Finding the share of Fe replaced by Mn at which FeCoB (Fmmm) reaches a target maximum atomic spin moment

Here the share of Fe replaced by Mn is varied until the maximum atomic spin moment of FeCoB (Fmmm) comes to 1.64 μB, allowing 0.02 μB either way. Each run is a PBE calculation in VASP. Before these calculations, the structures had been relaxed with a different method, PBEsol. The set of settings is fixed at 0, 25, 50, 75 and 100 %, and runs outside that set are not possible.

The first calculation is at 0 % and yields 1.82 μB.

The first run used a setting at one end of the range, and its value came out too high. That leaves only the settings on one side, so the next run uses 50 %. It gives 1.63 μB.

That falls within the tolerance around the target, which ends the search.

Between the runs, an interpolation gives about 47.4 % as the setting for exactly 1.64 μB.